r2SCAN calculations in the unnamed code are run one candidate at a time to find which of 15 crystals of three elements has a transverse speed of sound of 3.7 km/s, within 0.1 km/s. For every candidate, the mean atomic mass is known in advance:

```
candidate                  mean atomic mass (u)
MgGa2O4 (R3m)                             32.54
Zn2AlCu5 (I4/mmm)                         59.43
ScAlO3 (R32)                              23.99
CaNbO3 (cubic perovskite)                 36.20
ScInN2 (Cm)                               46.95
Ge3SnSe8 (C2)                             80.70
TiWC2 (Pmm2)                              63.93
Al6CuW (P4/mmm)                           51.16
GaInP2 (R3m)                              61.62
ZnGeN2 (R3m)                              41.51
LaSi2Ge2 (P-3m1)                          68.07
TiAlMo2 (P4/mmm)                          66.69
Al3InN4 (P-43m)                           31.47
PdSiGe (I-4m2)                            69.05
Cu4BrCl3 (P-43m)                          55.05
```

Among crystals of three elements, a higher mean atomic mass has mostly gone with a lower transverse speed of sound in earlier results. The search uses this as a guide. The first candidate is Ge3SnSe8, with a transverse speed of sound of 1.6 km/s. Al6CuW follows, as its mean atomic mass of 51.16 u is lower and the last result was too low. The result is 2.3 km/s. Too low. Next comes MgGa2O4, whose mean atomic mass is lower at 32.54 u, and it gives 4.1 km/s. Using a straight line through the last two results, the target mean atomic mass is about 36.68 u. Among the remaining candidates CaNbO3 is closest, at 36.20 u, and yields 3.9 km/s. Drawing a straight line through the last two results points to a mean atomic mass of about 39.86 u. ZnGeN2, with 41.51 u, is nearest among those left and gives 3.8 km/s. That value lies within the tolerance, and the search among crystals ends here after five runs.